The aim is to find the biaxial strain in the (0001) plane at which the band gap of Zn2AlGa3O8 (R-3m) reaches 2.81 eV, within 0.01 eV. Calculations with PBE in CP2K answer this. Structural relaxation preceded these calculations and was done with PBEsol. Runs could be carried out at -0.75, 0, +0.75 and +1.5 % and at no other setting.

The first run, at 0 %, gives 2.86 eV. The value exceeds the target. A second setting, +1.5 %, is tried to see how the result responds. It gives 2.71 eV. The last two runs suggest, by a linear estimate, a setting of about +0.50 %. The closest available one is +0.75 %. It gives 2.81 eV. At +0.75 %, the value 2.81 eV lies within the tolerance. The search ends after three runs.